Finding the right biaxial strain in the (100) plane for a target strain normal to the plane in AlCu6Ge (Pmm2)

At which biaxial strain in the (100) plane does the strain normal to the plane of AlCu6Ge (Pmm2) come to 1.16 %, within 0.20 %? I tried to answer this with SevenNet-l3i5 calculations in SevenNet. The settings available to me were limited to -2, -1, +1 and +2 %.

I started at +2 % and got -2.20 %.

So far the value was too low. It is well established that a crystal that is stretched in a plane usually gets thinner across it, so the next setting to try was -1 %, and it gave 1.23 %. That is close enough to the target of 1.16 %, so the search ends after two runs.